For ZnCd3S4 (Cm), the strain along [100] under uniaxial stress is sought at which the transverse strain comes to -0.80 % within 0.09 %. The runs use r2SCAN in VASP 6.6.1. Calculations are available only at the following settings: -2.4, -1.2, +1.2 and +2.4 %.

The run at -1.2 % comes first and gives 0.43 %. The result is too high, and because a crystal that is stretched in one direction usually shrinks across it, the next setting is +1.2 %. It yields -0.43 %. A straight line through the last two runs reaches the target at about +2.2 %. The nearest available setting, +2.4 %, gives -0.85 %. The target of -0.80 % is thus met within the tolerance, and the search stops here.